**Searching crystals that contain sulfur for a given effective hole mass**

Exercise: which of 11 crystals that contain sulfur has an effective hole mass of 0.50 mₑ, within 0.05 mₑ? The effective hole mass is calculated with r2SCAN in GPAW, one candidate at a time.

Start from minimum direct gap, known for each candidate from earlier calculations.

| candidate | structure | minimum direct gap (eV) |
|---|---|---|
| Mg2Hg2SeS3 | P3m1 | 0.97 |
| K2TaAgS4 | Fddd | 2.76 |
| Na3AsS4 | I-42m | 2.72 |
| Cd4Te3S | Cm | 0.81 |
| SnSeS | I2_12_12_1 | 2.00 |
| Mg3HgS4 | P3m1 | 1.77 |
| AlGaAg2S4 | I-4 | 1.99 |
| Zn3TeSeS | Imm2 | 1.62 |
| Zr2As2S | P-3m1 | 1.10 |
| Zn4Hg2Te4SeS | C2 | 0.70 |
| LuScB2S6 | R-3 | 2.37 |

For crystals that contain sulfur, earlier results show that those with a larger minimum direct gap mostly have a larger effective hole mass, so the choice follows minimum direct gap. The first candidate is LuScB2S6, with an effective hole mass of 0.62 mₑ. Since the value is too high, SnSeS follows, its minimum direct gap being smaller at 2.00 eV. It yields 0.59 mₑ. The result is above the target, so we move to a smaller minimum direct gap and take AlGaAg2S4, at 1.99 eV. Result: 0.76 mₑ. Against the rule of thumb, AlGaAg2S4 lands further from the target. Clearly minimum direct gap alone does not decide, and we continue. To bring the value down, we choose a smaller minimum direct gap. Mg3HgS4 has 1.77 eV and gives 0.53 mₑ. This is the one looked for. It agrees with 0.50 mₑ within the tolerance.